The aim was to find which of 12 crystals that contain carbon has a Debye temperature of 621.9 K, within 20.0 K. Candidates were calculated one after another using PET-OMAD-S in UPET.

The volume per atom of each candidate is known from earlier calculations and is listed below.

| candidate | structure | volume per atom (Å³) |
|---|---|---|
| TiWC | I-4m2 | 12.57 |
| HfTiC2 | P4/nmm | 11.18 |
| Sn9C | Cm | 29.94 |
| Ti2Nb4C3 | P-3m1 | 13.49 |
| HfTaC2 | R-3m | 11.50 |
| Zr5Hf3C2N6 | Pm | 11.86 |
| GePbC2 | P-4m2 | 14.77 |
| HfTi3CN | Amm2 | 13.20 |
| Ge4Sn2Pb3C | Imm2 | 27.35 |
| HfTaC2 | P4/nmm | 11.52 |
| Ti4C3N | Pm-3m | 9.72 |
| Hf3CN2 | C2/m | 11.66 |

In earlier results for crystals that contain carbon, crystals whose volume per atom is larger mostly have a lower Debye temperature. We rely on this trend when selecting candidates.

The first calculation, for Ti2Nb4C3, gave 430.3 K. With the result below the target, we turned to Ti4C3N, whose volume per atom of 9.72 Å³ is smaller. It yielded 881.0 K. From the last two results, a linear estimate puts the target at a volume per atom of roughly 11.89 Å³. Among those left, Zr5Hf3C2N6 is nearest with 11.86 Å³. It yielded 563.9 K. A linear estimate based on the last two results points to a volume per atom of about 11.47 Å³. The next candidate was therefore HfTaC2 (R-3m), at 11.50 Å³, which gave 513.3 K. The value for HfTaC2 (R-3m) moved away from the target, which the rule of thumb did not predict. Other factors besides the volume per atom are involved. To raise the result, the next candidate needed a smaller volume per atom. HfTiC2, with 11.18 Å³, gave 623.9 K. It is therefore the crystal that was looked for. The search required five runs.